One candidate at a time, PBE calculations in GPAW are used to find which of 14 crystals of space group P3m1 that contain silver reaches a mean nearest-neighbour distance of 2.473 Å, to within 0.010 Å. The mean atomic mass, already known, is listed for each candidate:

```
candidate	mean atomic mass (u)
CuAg2Bi	122.07
Li3Ag5	70.02
Co5Ag6Au	94.90
InAgAu2Sn	147.07
Cu7Ag2Sn2Bi	92.25
Cu2AgSn	88.42
CuAg2Br2Cl	79.09
Cu2AgSb	89.18
Cs5Ag3	123.52
Ag6TeSe5	97.47
AlCoAg	64.59
LaAgSeO	85.44
LiAgBrCl	57.54
Al3NiAg	49.50
```

The selection was guided by earlier results for crystals of space group P3m1 that contain silver, according to which those with a higher mean atomic mass mostly have a larger mean nearest-neighbour distance. Cs5Ag3 is calculated first: 3.656 Å. To bring the value down, Al3NiAg is calculated (mean atomic mass 49.50 u, lower): 2.468 Å. The crystal sought is therefore this one. No further candidates were examined.